One at a time, 8 crystals that contain antimony are calculated with PET-OMat-S in UPET 0.3.1 until one gives a minimum optical phonon frequency of 36.4 cm⁻¹ within 2.0 cm⁻¹.

The table below lists the bulk modulus of each candidate, known from earlier calculations.

```
candidate,bulk modulus (GPa)
AlIn6Sb2As5 (Cm),46
NiPdBiSb (P3m1),90
AlB3Sb4 (Amm2),74
Al4BSb2As3 (R3m),60
FeCoSb4 (Fdd2),93
Ga3InSbN3 (Pmm2),99
LaNiSb (half-Heusler),82
AlIn4Sb5 (Cm),40
```

Guided by earlier results for crystals that contain antimony, in which a higher bulk modulus mostly accompanies a higher minimum optical phonon frequency, the search picks candidates accordingly.

The calculation for AlB3Sb4 comes first and returns 51.9 cm⁻¹.

Since the value is too high, Al4BSb2As3 is tried next, having a lower bulk modulus of 60 GPa. It yields 37.6 cm⁻¹.

Matching the target of 36.4 cm⁻¹, this crystal is the one sought, found after two runs.